At which strain along [100] under uniaxial stress does AlGaO3 (Cm) have a minimum direct gap of 5.421 eV, within 0.010 eV? Calculations with PBE0@PBE in GPAW 26.7.0 provide the answer. These calculations start from structures relaxed with PBE, not with the method used for the properties themselves. The calculations can only be run at the following settings: 0, +1.5, +3 and +4.5 %.

Our first run is at 0 %. It gives 5.597 eV. Since the first run, made at the end of the range, gave a value that was too high, every setting that could lower it lies on the same side. We take +3 % next and find 5.467 eV. A linear estimate based on the last two runs places the target at roughly +4.1 %. At +4.5 %, the closest setting we can use, the result is 5.392 eV. Since +3 % and +4.5 % are adjacent settings and the target of 5.421 eV lies between their results, the search cannot be refined any further. Neither result is within the tolerance. We report +4.5 % as the closer one, with 5.392 eV. Drawing a straight line between the two results, the target would be reached at about +3.9 %.